We want to find the strain along [100] under uniaxial stress at which SiGeO4 (I-4) has a volume per atom of 15.644 Å³, give or take 0.020 Å³. To find it, we run PBE calculations in VASP. The available settings are limited to -3, -2, -1 and 0 %.

We start at 0 % and get 15.935 Å³. Our current value is too high, and stretching a crystal usually gives it more volume. The search therefore moves to -1 %, which gives 15.792 Å³. Drawing a straight line through the last two results, we expect the target near -2.0 %. We take the closest available setting, -2 %, and get 15.646 Å³. That is within the tolerance, so the search ends here.

For reference, here are all of these runs again, in the order they were carried out.

\begin{tabular}{lr}
\hline
strain (\%) & volume per atom (Å³) \\
\hline
0 & 15.935 \\
-1 & 15.792 \\
-2 & 15.646 \\
\hline
\end{tabular}